Si3GeO8 (C2/m): finding the right share of O replaced by N for a target distance to the site's neighbours

Task: tune the share of O replaced by N until Si3GeO8 (C2/m) has a distance to the site's neighbours of 1.824 Å, within 0.001 Å. All runs are PET-OMat-S in UPET. The available settings are limited to 0, 4.17, 6.25 and 12.5 %, and the answer must be sought among these.

First run at 12.5 %: 1.850 Å. Since the first run already used an extreme setting and its value was too high, the search can only move one way. 4.17 % is next and gives 1.843 Å. The last step went the right way but not far enough, so we went on to 0 %. It gives 1.824 Å. That is within the tolerance, so the search stops here after three runs.